This section searches 12 crystals of four elements for a refractive index of 2.76, within 0.04. Each candidate is calculated in turn with PBE in VASP 6.6.1.

Earlier calculations give the minimum direct gap for every candidate. They are listed below.

```
candidate,structure,minimum direct gap (eV)
MgCdC2O6,R-3,4.34
NaLiNb2O4,P-3m1,1.63
Zr2HfTiO8,Cmmm,2.51
HfTiPb2O6,Fm-3m,2.55
Ca2MgMoO6,I4/m,2.37
CaCdSn2O6,R3,1.86
CaNbAsO6,P312,2.48
CsKICl,R3m,3.79
NaLiTa2O4,P-3m1,1.65
ZrTiGe2O8,P2,2.69
SiSnN2O,Cc,2.29
Zr2TiSiO8,Cmm2,2.15
```

For crystals of four elements, earlier results link minimum direct gap and refractive index. A higher value of one mostly comes with a lower value of the other. The choice of candidates follows this.

The search starts with CaCdSn2O6. The result is 2.10. The result is too low. So the search turns to a smaller minimum direct gap. The choice is NaLiNb2O4, at 1.63 eV. Its result is 2.89. The straight line through the last two results points to a minimum direct gap of about 1.67 eV. The next candidate is NaLiTa2O4, at 1.65 eV. Its value is 2.75. This value is close enough to the target. No further crystal is checked.